### Search for the share of Cl replaced by O that gives KCl (rock salt) the wanted lattice parameter a

At which share of Cl replaced by O does the lattice parameter a of KCl (rock salt) reach 6.10 Å, within 0.01 Å? This was determined with PBEsol calculations in GPAW. At 0, 6.25, 12.5 and 25 %, and at no other setting, runs could be performed.

A value of 6.16 Å is obtained in the first run, at 12.5 %. With the result too high and no direction yet known, a second calculation at 6.25 % gives 6.20 Å. A linear estimate from the last two points puts the target near 21.9 %, so the next run is at 25 %, the closest available setting. It yields 6.10 Å. Since this is within the tolerance, no further runs are needed, and the search is complete after three runs.